Our goal is a crystal with a minimum direct gap of 3.82 eV, within 0.10 eV, among 8 crystals with the wurtzite structure. With HSE03 in VASP 6.6.1, we calculate one candidate at a time until we find one. The crystal structures used here had been relaxed beforehand with r2SCAN. We can use the mean atomic mass, which is already known for all candidates, and which the table below lists.

| candidate | mean atomic mass (u) |
|---|---|
| GeC | 42.3 |
| InSb | 118.3 |
| BP | 20.9 |
| InAs | 94.9 |
| InN | 64.4 |
| SnC | 65.4 |
| InP | 72.9 |
| ZnSe | 72.2 |

We can guide the search with a trend seen in earlier results for crystals with the wurtzite structure: where the mean atomic mass is higher, the minimum direct gap is mostly smaller. We begin the search with InSb, obtaining a minimum direct gap of 0.18 eV. That falls short of the target, so we move to GeC, which has a lower mean atomic mass of 42.3 u. The calculation gives 3.78 eV. The search among the crystals is complete, since this one meets the target of 3.82 eV.